Here the search is over 12 crystals of space group Cm for a maximum zone-centre phonon frequency without LO shift of 392 cm⁻¹, allowing 20 cm⁻¹. The calculations are done one at a time with PBEsol in VASP. From earlier calculations, the mean nearest-neighbour distance of each candidate is already known:

\begin{tabular}{lr}
\hline
candidate & mean nearest-neighbour distance (Å) \\
\hline
Al2In3SbP4 & 2.46 \\
Ga3SbAsP & 2.42 \\
Ca2Si2As3Br3 & 2.55 \\
ScAl2GaN4 & 1.92 \\
Al4Sb2AsP & 2.48 \\
AlInO3 & 1.90 \\
Bi3SbTe4Se2 & 2.94 \\
Al4GaAsP4 & 2.37 \\
NaLuC4 & 1.67 \\
Al4As2PN & 2.17 \\
Ga3In2As5 & 2.49 \\
AlGaPN & 2.05 \\
\hline
\end{tabular}

For crystals of space group Cm, earlier results show that those with a larger mean nearest-neighbour distance mostly have a lower maximum zone-centre phonon frequency without LO shift. That helps decide which candidate to try next.

For the first calculation I took Al2In3SbP4. The result is 415 cm⁻¹.

That is too high, so the next candidate should have a larger mean nearest-neighbour distance: Al4Sb2AsP, with 2.48 Å. It gives 407 cm⁻¹.

This crystal matches the target within tolerance, which ends the search.